**Finding the strain along [100] under uniaxial stress that gives Ge4Se3S (Pmc2_1) a chosen minimum direct gap**

We want the minimum direct gap of Ge4Se3S (Pmc2_1) to come to 0.85 eV, give or take 0.01 eV, by changing the strain along [100] under uniaxial stress. Each run is a calculation with rev-vdW-DF2 in Quantum ESPRESSO. Only the following settings are available for runs: -3, -2, -1 and 0 %.

At 0 %, the starting point, the result is 0.98 eV. The result at the extreme setting exceeds the target, which leaves settings on a single side. Of these, −1 % is the next to run, and it returns 0.94 eV. If the value changes linearly, the target lies at about −3.2 %. So we take −3 %, the nearest setting, and find 0.85 eV. Since this is within the tolerance, the search is finished after three runs.

The table below lists every run described above, in the order in which it was carried out.

\begin{tabular}{lr}
\hline
strain (\%) & minimum direct gap (eV) \\
\hline
0 & 0.98 \\
-1 & 0.94 \\
-3 & 0.85 \\
\hline
\end{tabular}